At which pressure does AgSiB (P6_3/mmc) reach a volume per atom of 13.20 Å³, within 0.05 Å³? PBEsol calculations in VASP 6.6.1 answer this. Runs can be made at 0, 2.5, 5, 7.5 and 10 GPa only.

At 0 GPa: 13.75 Å³.

Value too high. Since pressure lowers the volume per atom, next: 2.5 GPa, giving 13.46 Å³.

The last two runs, joined by a straight line, point to about 4.7 GPa. At 5 GPa, the closest available, the result is 13.19 Å³.

The target of 13.20 Å³ is met within the tolerance, and the search stops here.